This section asks what biaxial strain in the (001) plane brings the mean nearest-neighbour distance of GaInAs2 (P-4m2) to 2.5065 Å. A tolerance of 0.0010 Å applies, and the calculations use PET-MAD-S 1.6 in UPET. No settings other than -1.5, -0.75, 0, +0.75 and +1.5 % can be run.

The search begins at 0 %, which yields 2.5194 Å. The value so far is too high. It is known that stretching a crystal usually moves its atoms apart. The next run therefore uses -1.5 %, which gives 2.5058 Å. This lies within the tolerance of the target, and the search ends.